At which pressure does the band gap of CaMgSO (R3m) reach 3.236 eV, within 0.007 eV? Calculations with LAK in VASP answer this. The geometry of each crystal was taken from a previous relaxation with PBEsol. We are restricted to runs at 0, 2.5, 5 and 7.5 GPa.

At 7.5 GPa, the first calculation gives 3.303 eV. Next comes 2.5 GPa, which gives 3.237 eV. It is chosen because the first run, made at the extreme setting, gave a value that was too high, so only settings on the opposite side are left to try. This meets the target of 3.236 eV within the tolerance, and the search ends.